# Screening of crystals of space group P4mm for a target mean nearest-neighbour distance

We sought, among 14 crystals of space group P4mm, a crystal with a mean nearest-neighbour distance of 2.342 Å, within 0.020 Å. The mean nearest-neighbour distance was calculated for one candidate at a time with PET-OMat-S in UPET 0.3.1. The following table gives the known mean atomic mass for every candidate.

```
candidate    mean atomic mass (u)
TiRu2MoN2                   62.33
Ti2Ta2Cu5Ag                 88.32
CuIrMo2                    111.92
ScMnCoMo                    63.69
NbW2Mo                     139.13
MnFe7CoNi5                  57.02
CoPdSi2                     55.38
Hf2Si2TeS                   95.47
In4Ni3Sn                    94.26
LiBe2AgP2                   32.46
Ti2Ta2NiRu5                102.17
Al3NiRhIr                   72.46
Ti2Ta2Al5Ni                 65.12
Ni2PdPt                    104.72
```

The choice of the next candidate draws on earlier results for crystals of space group P4mm, in which a higher mean atomic mass was mostly accompanied by a larger mean nearest-neighbour distance.

We began with Ti2Ta2Cu5Ag, obtaining a mean nearest-neighbour distance of 2.647 Å.

The value lies above the target. The next candidate, CoPdSi2, has a lower mean atomic mass of 55.38 u and yields 2.357 Å.

This is the crystal sought, identified after two runs.